Adjusting biaxial strain in the (0001) plane to reach a chosen mean nearest-neighbour distance in WMoS4 (P-6m2)

Aim: find the biaxial strain in the (0001) plane at which the mean nearest-neighbour distance of WMoS4 (P-6m2) reaches 2.3889 Å, within 0.0020 Å. Calculations with PBE+D3(BJ) in VASP answer this. Calculations can be done at -3, -1.5, 0, +1.5 and +3 % and at no other setting.

The first run, at +1.5 %, gives 2.4133 Å.

The value is too high. We know that stretching a crystal usually moves its atoms apart. So we move to 0 %. The result is 2.4030 Å.

From the last two runs, a straight line puts the target at about -2.1 %. At -1.5 %, the closest setting, the run gives 2.3936 Å.

The direction was right. The next run is at -3 %, further along. Result: 2.3850 Å.

The target 2.3889 Å falls between two neighbouring settings, -3 % and -1.5 %. Neither result is within the tolerance. The search stops here. The nearest result comes from -3 % and is 2.3850 Å. Interpolating linearly, the target would be reached at about -2.3 %.